## Adjusting biaxial strain in its plane in PtS2 (single layer) until the film height matches the target

Using PBE in CP2K, I vary the biaxial strain in its plane until the film height of PtS2 (single layer) is 2.334 Å to within 0.007 Å. Runs are possible at 0, +1, +2 and +4 % and at no other setting.

The first run, at +1 %, gives 2.446 Å. Too high. With a single point I cannot tell the direction, so I tried +4 % as well and got 2.336 Å. This is within tolerance, so the search ends after two runs.